Adjusting strain along [001] under uniaxial stress to reach a set birefringence for BeSiN2 (I-42d)

At which strain along [001] under uniaxial stress does the birefringence of BeSiN2 (I-42d) come to 0.0071, within 0.0007? This is determined by calculations with PBE in VASP 6.6.1. The available settings are limited to -1.2, 0, +1.2 and +2.4 %, and no runs are possible in between.

Starting at 0 %, the result is 0.0117. Above target. A run at +2.4 % is added to determine the direction and returns 0.0209. Fitting a straight line to the last two results puts the target near -1.2 %. A run at -1.2 %, the nearest available setting, yields 0.0070. That meets the target of 0.0071 within the set tolerance, so no further runs are needed.